Finding the right share of Ti replaced by Cr for the density of states near the Fermi level of TiN (rock salt)

Our aim was to tune the share of Ti replaced by Cr until the density of states near the Fermi level of TiN (rock salt) came within 0.030 states/eV per atom of 0.935 states/eV per atom. All runs were done in FLEUR with WC. All crystal structures come from an earlier relaxation with r2SCAN. Only the settings 0, 25, 50, 75 and 100 % were possible for the runs.

The first run, at 75 %, gives 0.649 states/eV per atom.

This is too low, and one run cannot tell us which way to go, so we tried 25 % next. It gives 0.419 states/eV per atom.

We went in the wrong direction there. Switching to the other side, at 100 %, gives 0.914 states/eV per atom.

That is within the tolerance, so the search stops here.

All of the runs described so far are summarised in the table below, in the order in which they were made.

| share replaced (%) | DOS within 0.4 eV of the Fermi level (states/eV per atom) |
|---|---|
| 75 | 0.649 |
| 25 | 0.419 |
| 100 | 0.914 |